This search goes through 9 crystals of space group Cm that contain phosphorus to find one with a density of 4.370 g/cm³ within 0.070 g/cm³. The calculations use PBE in VASP, one crystal at a time.

For all candidates, the mean atomic mass is known in advance. The values are as follows.

\begin{tabular}{lr}
\hline
candidate & mean atomic mass (u) \\
\hline
AlGa5P2N4 & 41 \\
Ga3In3AsP5 & 65 \\
In2AsP & 84 \\
Al3GaB2AsP5 & 34 \\
GaInP2 & 62 \\
Al4Ga4As3P5 & 48 \\
Ga8AsP7 & 53 \\
Al2Ga6As7P & 64 \\
Al2B3P2N3 & 19 \\
\hline
\end{tabular}

Among crystals of space group Cm that contain phosphorus, a higher mean atomic mass has mostly gone together with a higher density in earlier results. The search uses this as a guide.

Starting with Ga8AsP7, we obtain a density of 4.163 g/cm³. That is below the target, so we choose GaInP2, whose mean atomic mass of 62 u is higher. It gives 4.343 g/cm³. It matches the target of 4.370 g/cm³ within the tolerance, and the search stops after two runs.